Sought: the biaxial strain in the (001) plane that brings the density of Si5Sn (P2_1/m) to 3.288 g/cm³, within 0.009 g/cm³. Each run uses PBEsol in GPAW. Runs are restricted to -2, -1, 0, +1 and +2 %, and the search is confined to these settings.

At -2 %, the first calculation gives 3.325 g/cm³. It is known that stretching a crystal usually lowers its density. Because the current value is too high, the next run used 0 % and obtained 3.241 g/cm³.

A straight line through the last two runs reaches the target at about -1.1 %. The nearest available setting, -1 %, gives 3.286 g/cm³. This is within the tolerance. The search is complete after three runs.